### A lattice parameter a target and a screen of crystals of space group I-4m2 that contain germanium

To find a crystal among 8 crystals of space group I-4m2 that contain germanium with a lattice parameter a of 3.8933 Å (within 0.0100 Å), I calculated candidates one at a time using GFN1-xTB in tblite 0.8.0. The table lists the known mean atomic mass for each candidate.

```
candidate,mean atomic mass (u)
SiGe4,63.72
Si2GeSn3,80.82
Ge4Sn,81.85
Si4GeC5,24.50
Si2Ge3Sn,65.46
Si4Ge5Pb,68.27
Ge2Sn,87.99
Si5Ge,35.51
```

For crystals of space group I-4m2 that contain germanium, earlier results suggest that a higher mean atomic mass usually comes with a larger lattice parameter a, so the choice follows that trend.

First up is Ge2Sn, which gives 4.2360 Å.

That is too high, so a crystal with a lower mean atomic mass comes next: Si2Ge3Sn, whose mean atomic mass is 65.46 u. It gives 4.1182 Å.

Too high. Moving to a lower mean atomic mass, the next candidate is Si5Ge at 35.51 u, giving 3.9902 Å.

To bring the value down, Si4GeC5 is next, as its mean atomic mass is lower (24.50 u). The result is 3.1885 Å.

So the search ends without a match. Going by the results so far and the rule that guided the search, the crystal we want should have a mean atomic mass between 24.50 u and 35.51 u, but none of the untried candidates lies in that window. The closest I got was Si5Ge, at 3.9902 Å.